The task was to identify which of 10 crystals of the NiAs type has a Fermi velocity of 4.2 ×10⁵ m/s within 0.2 ×10⁵ m/s. The Fermi velocity was computed successively for individual candidates with MS2 in VASP. These calculations were performed on structures relaxed earlier with PBE.

The following table gives the known mean atomic mass of each candidate.

```
candidate  mean atomic mass (u)
VS                           42
MnTe                         91
CdTe                        120
PtGe                        134
VP                           41
MnS                          43
AuSn                        158
MnSe                         67
TiS                          40
VSe                          65
```

The choice of candidates was guided by earlier results for crystals of the NiAs type, in which a higher mean atomic mass mostly goes with a higher Fermi velocity.

The first candidate, TiS, gives a Fermi velocity of 2.7 ×10⁵ m/s.

With the value below the target, the search moved to VSe, a crystal with a higher mean atomic mass (65 u), which gives 4.2 ×10⁵ m/s.

This agrees with the target of 4.2 ×10⁵ m/s within the tolerance, so this crystal is the one sought, identified after two runs.